# Zr (hcp): adjusting pressure to reach a given entropy at 298 K

Using VASP at the PBEsol level, we searched for the pressure giving Zr (hcp) an entropy at 298 K of 40.11 J/(K·mol of atoms), within 0.04 J/(K·mol of atoms). We can carry out calculations at 0, 1.5, 3 and 4.5 GPa, and at no other settings.

A first calculation at 0 GPa yields 40.93 J/(K·mol of atoms). Starting from an extreme setting gave a value above the target. That leaves only the settings on one side, and 1.5 GPa comes next, at 40.62 J/(K·mol of atoms). Linearly, the target should lie near 4.0 GPa. The closest setting available is 4.5 GPa, and it gives 40.12 J/(K·mol of atoms). With 40.12 J/(K·mol of atoms) at 4.5 GPa, the target of 40.11 J/(K·mol of atoms) is met after three runs.